Here I looked for the biaxial strain in the (0001) plane that gives BaO (NiAs type) a volume per atom of 21.05 Å³, allowing a deviation of 0.03 Å³. All runs used PBE in VASP 6.6.1. Keep in mind that we can only run the calculations at -1, -0.5, 0, +0.5 and +1 %, so the answer has to be one of those settings.

A first run at 0 % gives 20.89 Å³.

The current result is too low, and stretching a crystal usually gives it more volume. Putting those two together, the next setting to try was +1 %. It gave 21.23 Å³.

The last two points, joined by a straight line, hit the target at about +0.47 %. The nearest setting to that is +0.5 %, which comes out at 21.06 Å³.

This is close enough to the target of 21.05 Å³, and the search ends after three runs.